The mean nearest-neighbour distance of YFe3 (R-3m) was to be brought to 2.5816 Å, within 0.0009 Å, by choosing the biaxial strain in the (0001) plane. Each run used PBE in VASP. Runs were possible only at -1.6, -0.8, 0, +0.8 and +1.6 %.

Run 1 was made at 0 % and gave 2.5768 Å. It is known that stretching a crystal usually moves its atoms apart. Because the current value was too low, +1.6 % was chosen next. It gave 2.5860 Å. A straight line through the two latest runs gave about +0.83 % for the target, so the next run was at +0.8 %, the closest available. It gave 2.5814 Å. The tolerance was met at this point, and the search for 2.5816 Å was complete.

Below is the full sequence of runs, given in the order they were performed.

```
strain (%)  mean nearest-neighbour distance (Å)
0                                        2.5768
1.6                                      2.5860
0.8                                      2.5814
```